Among 12 crystals of space group P4/nmm, the one with a maximum zone-centre phonon frequency without LO shift of 328.09 cm⁻¹, within 10.00 cm⁻¹, is sought. The maximum zone-centre phonon frequency without LO shift is calculated for one candidate at a time, with SevenNet-l3i5 in SevenNet.

For each candidate, mean nearest-neighbour distance has already been calculated. The results are given in the table.

```
candidate  mean nearest-neighbour distance (Å)
HgHF                                     2.228
ZrWN                                     2.291
MgCdO2                                   2.138
LiPbOF                                   2.272
TiPdGe                                   2.584
TiAu                                     2.738
SrClF                                    2.723
BaClF                                    2.879
CaClF                                    2.575
ZrNbC2                                   2.256
SrZn2Ga2                                 2.733
In2BiN                                   2.551
```

Earlier results for crystals of space group P4/nmm show that those with a larger mean nearest-neighbour distance mostly have a lower maximum zone-centre phonon frequency without LO shift. This is used to guide the choice. A first calculation is made for TiAu. It gives 251.70 cm⁻¹. This is too low. So a crystal with a smaller mean nearest-neighbour distance is taken next: TiPdGe, with 2.584 Å. It gives 248.65 cm⁻¹. The result for TiPdGe does not follow the rule of thumb. It is further from the target. More than the mean nearest-neighbour distance must matter. The search continues. To bring the result up, we pick a crystal with a smaller mean nearest-neighbour distance, namely In2BiN (2.551 Å), and obtain 328.77 cm⁻¹. With this crystal, the search is complete after three runs.